Finding a crystal with a target minimum direct gap among crystals that contain sulfur

The task is to pick out, from 14 crystals that contain sulfur, one that has a minimum direct gap of 2.05 eV within 0.06 eV. We calculate the minimum direct gap for a single candidate at a time with PBEsol+D3(BJ), run in GPAW. The structures used here were not relaxed with the same method but had been relaxed beforehand with r2SCAN+D3(BJ).

To guide the search, we use the mean atomic mass, which is already known for every candidate and is listed in the following table.

```
candidate           mean atomic mass (u)
Ga4Se3S (Cm)                          68
In2SeS (Pm)                           85
Cd3Bi2S2Cl8 (C2/m)                    74
Sn3Se4S2 (P3m1)                       82
SiS2 (CdI2 type)                      31
Ga7InSe7S (P3m1)                      74
Ga3InS4 (P3m1)                        57
H13C14S2N2 (P-1)                       9
SnS2 (CdI2 type)                      61
GaInS2 (P6_3mc)                       62
Ga4TeSeS2 (Cm)                        69
Ga4In4Se7S (P3m1)                     83
SnSeS (P3m1)                          77
Cu2SO4 (Fddd)                         32
```

For crystals that contain sulfur, earlier results suggest that a higher mean atomic mass usually goes together with a smaller minimum direct gap. This gives us a useful hint about which candidate to try next.

The first candidate is Ga3InS4, and the calculation gives a minimum direct gap of 1.28 eV. Since the result is too low, the next candidate should have a lower mean atomic mass. SiS2, at 31 u, gives 2.01 eV. Since this result falls within the tolerance, we have found the crystal that matches 2.05 eV, after two runs.